Finding the pressure that gives GeSnSb4Te8 (R-3m) a target mean nearest-neighbour distance

At which pressure does the mean nearest-neighbour distance of GeSnSb4Te8 (R-3m) come to 2.9649 Å, within 0.0030 Å? Calculations with LDA in CP2K answer the question. A run is possible at 0, 1.5, 3 and 4.5 GPa, and at no setting in between or beyond.

The first run, at 0 GPa, gives 3.0046 Å. So far the result is too high. Because pressure usually brings the atoms closer together, the next run uses 3 GPa and obtains 2.9667 Å. This value falls within the tolerance of the target, so the search ends here after two runs.